Sought: a crystal among 10 crystals of four elements with a band gap of 0.998 eV, to within 0.100 eV. Calculations use LDA in VASP 6.6.1, one candidate after another. The structures used here had earlier been relaxed with PBEsol.

Each candidate comes with a known mean atomic mass:

| candidate | mean atomic mass (u) |
|---|---|
| Sc2Al2SnC2 (R3m) | 41 |
| Ge3TeSeS (Cm) | 76 |
| Zn3AlGaN4 (Cc) | 39 |
| Li4Fe3CoSe8 (R-3m) | 55 |
| MnCrB7C (Pm) | 19 |
| Ca2ScNbO6 (Pmm2) | 31 |
| TiCd2SiO6 (Fm-3m) | 40 |
| Nb2CoNiSi2 (R-3m) | 60 |
| LiMg5O3F5 (R3m) | 19 |
| Ti2GeSnO8 (Immm) | 35 |

Among crystals of four elements, a higher mean atomic mass mostly goes with a smaller band gap, according to earlier results. The choice of candidate follows this.

1. Calculated first, Nb2CoNiSi2 gives a band gap of 0.000 eV.
2. Since the value is too low, TiCd2SiO6 follows, with its lower mean atomic mass of 40 u. The result is 0.327 eV.
3. The result is too low. Next is Ca2ScNbO6, whose mean atomic mass is lower at 31 u, and it gives 2.377 eV.
4. That is too high, so a crystal with a higher mean atomic mass comes next: Zn3AlGaN4, with 39 u. It gives 0.942 eV.

It is therefore the crystal that was sought, and no further candidates need checking.